### Selection of a crystal by longitudinal speed of sound from crystals of two elements

Target: a longitudinal speed of sound of 5.2 km/s, within 0.1 km/s, among 11 crystals of two elements. Each candidate is calculated in turn with PBE in VASP 6.6.1.

From earlier calculations, the candidates have the following volumes per atom.

```
candidate    structure  volume per atom (Å³)
GaAs          wurtzite                  23.7
TaNb2           I4/mmm                  18.1
CaPt2      cubic Laves                  19.1
Ni3Pd       Cu3Au type                  12.1
HgBi2           P6/mmm                  30.9
TaNb            P4/nmm                  18.2
NbRe2           I4/mmm                  15.9
CrMo3            Fm-3m                  14.8
Sn3N4           P6_3/m                  17.2
HfO2            P2_1/c                  11.7
LuH2          fluorite                  10.5
```

For crystals of two elements, earlier results show that a larger volume per atom mostly goes with a lower longitudinal speed of sound, and the choice of candidates follows this.

1. GaAs comes first and gives 4.7 km/s.
2. To raise the result, TaNb is chosen for its smaller volume per atom of 18.2 Å³. It gives 4.5 km/s.
3. The result for TaNb moved away from the target, against the rule of thumb, so the volume per atom does not decide alone. The search continues. To raise the result, CrMo3 is chosen for its smaller volume per atom of 14.8 Å³. It gives 6.6 km/s.
4. A linear estimate from the last two results gives a volume per atom of about 17.1 Å³. The closest remaining candidate, Sn3N4 at 17.2 Å³, yields 5.2 km/s.

This lies within tolerance, so this crystal is the one sought.